We look for the biaxial strain in the (001) plane at which AlGa5N6 (Cm) has a band gap of 2.53 eV. A difference of 0.01 eV is allowed. The runs use PBE in SIESTA 5.4.2. The atomic positions and cells had been relaxed with PBEsol before these runs. We can only run the calculation at -3.6, -2.4, -1.2 and 0 %. No other settings are available.

Our first calculation is at 0 %. It yields 2.37 eV. We started at an extreme setting. The value there is too low. This leaves settings on one side only. Next comes -1.2 %, with a result of 2.44 eV. A straight line through the last two runs reaches the target at about -2.7 %. The nearest available setting is -2.4 %. It gives 2.49 eV. We draw a straight line through the last two results. It meets the target near -3.4 %. We run at -3.6 %, the closest setting, and get 2.52 eV. That is within the tolerance, so the search stops here.

The next table gives every run from this text, from first to last.

```
strain (%),band gap (eV)
0,2.37
-1.2,2.44
-2.4,2.49
-3.6,2.52
```